For WSe2 (P6_3/mmc), the biaxial strain in the (0001) plane that gives a minimum direct gap of 1.31 eV within 0.02 eV is determined with rSCAN, using GPAW. The crystal structures had been relaxed beforehand with PBE+D3(BJ). The available settings are limited to 0, +1.5, +3 and +4.5 %.

The first run, at 0 %, gives 1.67 eV. The first run was made at one end of the available settings, and its value was too high. Only settings on one side remain, so +1.5 % was run next. It gave 1.48 eV. The last two runs, joined by a straight line, point to about +2.8 %. The nearest setting that can be used is +3 %, where 1.32 eV is found. This is within the tolerance, and the search ends after three runs.

All runs described above are listed below in the order in which they were made.

```
strain (%)	minimum direct gap (eV)
0	1.67
1.5	1.48
3	1.32
```